**Searching among crystals of space group P4/mmm for a given volume per atom**

The task: find which of 12 crystals of space group P4/mmm reaches a volume per atom of 15.846 Å³, within 0.400 Å³, calculating one candidate at a time with HISS in the unnamed code. The candidates and their known mean atomic mass are as follows:

```
candidate    mean atomic mass (u)
TaVC2                        64.0
Ti5Cu3                       53.7
Ti3Al2W                      63.6
TiAlPt2                     116.3
Pt4SiGe                     146.8
SrCaGe2O6                    36.9
SrCuO2                       45.8
Gd4BiSbO4                   102.4
Al6Cu3PtRu2                  62.5
Ti5Ir3                      102.0
Ga2PN                        46.1
Cd4CuPt                     118.0
```

In earlier results for crystals of space group P4/mmm, mean atomic mass and volume per atom mostly rise together, a higher mean atomic mass coming with a larger volume per atom. The next candidate is chosen accordingly.

The first candidate is Cd4CuPt, with a volume per atom of 21.284 Å³.

This is above the target. A candidate with a lower mean atomic mass should help, and Ti3Al2W has one, at 63.6 u. Its result is 15.870 Å³.

The search therefore ends here with the crystal sought.